# Mean nearest-neighbour distance across crystals that contain niobium: finding a crystal with a set value

We are given 9 crystals that contain niobium and need one with a mean nearest-neighbour distance of 2.4986 Å, to within 0.0200 Å. Candidates are calculated one by one using MACE-MPA-0 in MACE 0.3.16. The mean atomic mass of each candidate is already known and listed below.

```
candidate            mean atomic mass (u)
NaLiNbO2 (P3m1)                        31
Hf2Nb3VN6 (P3m1)                       64
LaNbSe4 (C2/c)                         91
KNbO3 (P4mm)                           36
Sr2ZrNbO6 (P4/mmm)                     46
NbGaO4 (I-4m2)                         38
CsLiTaNbO6 (R3m)                       51
NbVSe4 (Cmmm)                          77
Sc2NbVAl4Sb4 (C222)                    69
```

To guide the choice, we use a trend from earlier results for crystals that contain niobium: those with a higher mean atomic mass mostly have a larger mean nearest-neighbour distance.

1. Starting with NaLiNbO2, the calculation gives a mean nearest-neighbour distance of 2.1577 Å.
2. Too low, then. Next is CsLiTaNbO6, whose mean atomic mass of 51 u is higher, and it yields 2.0152 Å.
3. Against the rule of thumb, the result for CsLiTaNbO6 moved away from the target, so mean atomic mass is not all that counts. The search continues. To bring the value up, the next candidate has a higher mean atomic mass: LaNbSe4 (91 u). It returns 2.6089 Å.
4. A straight line through the last two results puts the target at a mean atomic mass of about 84 u. Of the remaining candidates, NbVSe4 (77 u) comes nearest and gives 2.5115 Å.

Here we have found the crystal in question, and no further run is needed.